**Screening crystals of two elements for a target elastic constant C11**

The search covers 11 crystals of two elements for an elastic constant C11 of 135.9 GPa ± 4.0 GPa. Each candidate is calculated separately with MACE-MPA-0+D3(BJ) in MACE. The mean nearest-neighbour distance of each candidate is known from earlier calculations and is listed below.

```json
[
  {"candidate": "InSe", "structure": "P6_3/mmc", "mean nearest-neighbour distance (Å)": 2.660},
  {"candidate": "CdSe", "structure": "wurtzite", "mean nearest-neighbour distance (Å)": 2.657},
  {"candidate": "InSe", "structure": "R3m", "mean nearest-neighbour distance (Å)": 2.660},
  {"candidate": "SI2", "structure": "rutile", "mean nearest-neighbour distance (Å)": 2.680},
  {"candidate": "AgH", "structure": "wurtzite", "mean nearest-neighbour distance (Å)": 1.918},
  {"candidate": "CsF", "structure": "rock salt", "mean nearest-neighbour distance (Å)": 3.014},
  {"candidate": "AlAs", "structure": "wurtzite", "mean nearest-neighbour distance (Å)": 2.458},
  {"candidate": "InAs", "structure": "wurtzite", "mean nearest-neighbour distance (Å)": 2.652},
  {"candidate": "KF", "structure": "rock salt", "mean nearest-neighbour distance (Å)": 2.675},
  {"candidate": "BAs", "structure": "wurtzite", "mean nearest-neighbour distance (Å)": 2.075},
  {"candidate": "GaAs", "structure": "wurtzite", "mean nearest-neighbour distance (Å)": 2.459}
]
```

Earlier results for crystals of two elements mostly pair a larger mean nearest-neighbour distance with a lower elastic constant C11. The next candidate is chosen on that basis.

Starting with SI2, the calculated elastic constant C11 is 0.1 GPa.

To raise the value, AgH (mean nearest-neighbour distance 1.918 Å, so smaller) is tried: 135.3 GPa.

With this result inside the tolerance, this crystal is the answer. The search ends.